### Tuning the lattice parameter a of Sr2H2BrCl (P4mm) by pressure

Goal: a lattice parameter a of 3.8971 Å for Sr2H2BrCl (P4mm), within 0.0100 Å, set by pressure. All runs are PET-OMAD-S calculations in UPET. Runs are possible only at 0, 4, 8, 12 and 16 GPa.

Starting at 0 GPa gives 4.1058 Å. The current value is too high, and pressure usually shortens the lattice parameters. The search therefore moves to 8 GPa. The result there is 3.9569 Å. The last two runs, joined by a straight line, meet the target at roughly 11.2 GPa. The next run is at 12 GPa: 3.9018 Å. At 12 GPa, with 3.9018 Å, the target of 3.8971 Å is met. The search took three runs.